Calculations with PET-OMat-S in UPET are used to find which of 11 crystals that contain gold has a maximum zone-centre phonon frequency without LO shift of 206.62 cm⁻¹ to within 7.00 cm⁻¹, treating one candidate at a time. Earlier calculations provide the mean nearest-neighbour distance for every candidate. These values are given in the following table.

```
candidate  structure  mean nearest-neighbour distance (Å)
VAu7           Fm-3m                               2.9274
RbGa6Au4       P-6m2                               2.7834
Mg6AuSb         Amm2                               2.8935
Zr3Ag3Au2       Pmm2                               2.9122
Au3PTe4        I-42m                               2.6645
InAuSn2      Heusler                               3.1856
LaAu2B2       I4/mmm                               2.2995
NaAuSe        P4/nmm                               2.9146
ScAlAu        P6_3mc                               2.7204
InAu2PdSn       P3m1                               2.7749
AgAu2           Immm                               2.9215
```

For crystals that contain gold, the maximum zone-centre phonon frequency without LO shift is mostly lower where the mean nearest-neighbour distance is larger, according to earlier results. This relation informs the selection.

The first candidate is VAu7, with a calculated maximum zone-centre phonon frequency without LO shift of 158.68 cm⁻¹. Because the result lies below the target, the choice falls on a crystal with a smaller mean nearest-neighbour distance, namely Zr3Ag3Au2 (2.9122 Å). The calculated value is 205.32 cm⁻¹. This lies within the tolerance, and the crystal is accordingly the one being looked for.